## Finding the biaxial strain in the (0001) plane that gives ZnCo (WC type) the wanted Fermi velocity

This entry searches for the biaxial strain in the (0001) plane at which the Fermi velocity of ZnCo (WC type) is 4.139 ×10⁵ m/s, allowing 0.009 ×10⁵ m/s. r2SCAN calculations in GPAW supply the values. All structures had first been relaxed using PBEsol. The setup allows runs at 0, +0.75, +1.5 and +2.25 %, with no settings in between or beyond these.

The run at 0 % comes out at 4.207 ×10⁵ m/s.

The value from the first run, taken at an end of the range, was too high. The settings left to try all lie on the same side of it. Of these, +0.75 % is next, with a result of 4.141 ×10⁵ m/s. This meets the target of 4.139 ×10⁵ m/s within the tolerance, which ends the search.